In this example we have 8 crystals that contain magnesium and want to find one whose band gap is 2.64 eV, within 0.10 eV. The band gap is calculated for one candidate at a time, using HSEsol in VASP 6.6.1. Before these calculations, the crystal structures had already been relaxed with a different method, PBEsol.

Before calculating anything, we collect the known mean atomic mass of every candidate in a table.

```
candidate         structure  mean atomic mass (u)
Mg2HgTe3               P3m1                 105.3
MgZnO2                 R-3m                  30.4
MgSb2O6            P4_2/mnm                  40.4
Mg4TiN4               P-43m                  22.3
MgZn5Hg2Te4S4            P1                  86.9
MgZnO2               P4/mmm                  30.4
CaMgGe         half-Heusler                  45.7
Mg4SiSnO8             F-43m                  26.6
```

Earlier results for crystals that contain magnesium show that those with a higher mean atomic mass mostly have a smaller band gap, and we can use this to guide our choice.

The first candidate is Mg4TiN4, and the calculation gives a band gap of 3.57 eV. The result is too high. Following our rule, we turn to MgSb2O6, which has a higher mean atomic mass of 40.4 u, and obtain 2.89 eV. A linear estimate from the last two results gives a mean atomic mass of about 47.1 u. The closest remaining candidate is CaMgGe, at 45.7 u. The result is 1.08 eV. At this point the search has come to an end without a match. Judging from the results so far and the rule that guided the search, the crystal we are looking for should have a mean atomic mass between 40.4 u and 45.7 u. However, none of the candidates we have not yet tried falls in that range, so there is nothing left to test. The closest result we obtained was that of MgSb2O6, at 2.89 eV, after three runs in total.